# Finding a crystal with a chosen Debye temperature among crystals that contain silicon

This search looks among 9 crystals that contain silicon for one whose Debye temperature is 604.90 K within 10.00 K, calculating candidates one by one with optB88-vdW in CP2K 2026.2. For each candidate, the mean atomic mass is already available, as shown in the following table.

```
candidate,structure,mean atomic mass (u)
TaSi,rock salt,105
SiSn,R-3m,73
HfSiGe,Fdd2,93
Si11Ge,Pmm2,32
SiGe,wurtzite,50
HgSiPN,P3m1,68
RuSi,CsCl type,65
ZrSiS,P4/nmm,50
La2AlSi,Amm2,83
```

Since earlier results for crystals that contain silicon show a higher mean atomic mass mostly accompanying a lower Debye temperature, the search among them relied on this tendency. Starting with SiSn, the calculated Debye temperature is 260.65 K. The result is below the target, so Si11Ge, with a lower mean atomic mass of 32 u, is calculated next and gives 597.94 K. This is the crystal that was sought, and the search ends here.